**HfN (rock salt): finding the strain along [001] under uniaxial stress for a given density**

Problem: at which strain along [001] under uniaxial stress does the density of HfN (rock salt) reach 13.515 g/cm³, to within 0.010 g/cm³? This is answered by calculations with r2SCAN in the unnamed code. The available settings are 0, +1, +2 and +3 %. Runs cannot be performed anywhere else.

Starting at +2 %, the calculation gives 13.611 g/cm³. At present the value is too high. It is known that stretching a crystal usually lowers its density, so the search moves to +3 %. This gives 13.519 g/cm³. That is close enough to the target, so we stop here.